At what pressure is the change in volume per atom of CdO (rock salt) equal to −1.2 %, within 0.2 %? We answer with r2SCAN runs in the unnamed code. We may compute the crystal at 2, 4, 6 and 8 GPa and at no other setting.

The first run, at 8 GPa, gives −4.7 %. Result of the first run: too low, at the end of the range. Hence the search continues on the one remaining side, with 6 GPa, which gives −3.6 %.

The last two runs, joined by a straight line, meet the target at about 1.6 GPa. At 2 GPa, the nearest setting, the result is −1.3 %. Close enough to −1.2 %, within the tolerance. Done.

The complete sequence of runs is given in the table that follows.

| pressure (GPa) | change in volume (%) |
|---|---|
| 8 | −4.7 |
| 6 | −3.6 |
| 2 | −1.3 |